At which pressure does the mean nearest-neighbour distance of Ba2SrHf3O9 (P4/mmm) equal 2.251 Å, within 0.001 Å? Calculations with CHGNet 0.3.0 in the chgnet package settle it. Settings are fixed in advance. They are 0, 1.5, 3, 4.5 and 6 GPa, and runs are possible at these only.

The opening run uses 0 GPa. It yields 2.259 Å.

The value so far is too high. It is known that pressure usually brings the atoms closer together. The next setting is therefore 1.5 GPa. It gives 2.251 Å.

This lies within the tolerance. The search took two runs.